We ask at which share of Co replaced by Rh the lattice parameter a of Co3Ir (Pmm2) reaches 2.67 Å, within 0.01 Å, and answer with PET-OMat-S calculations in UPET. We restrict the search to 0, 33.3, 66.7 and 100 %, since these are the only settings at which a run is possible.

The first run, at 100 %, gives 2.73 Å.

Our first choice is the setting at one end of the range, and the result is too high. Only one side is left to search. We continue with 33.3 %, which gives 2.67 Å. The run at 33.3 % yields 2.67 Å and so meets the target of 2.67 Å.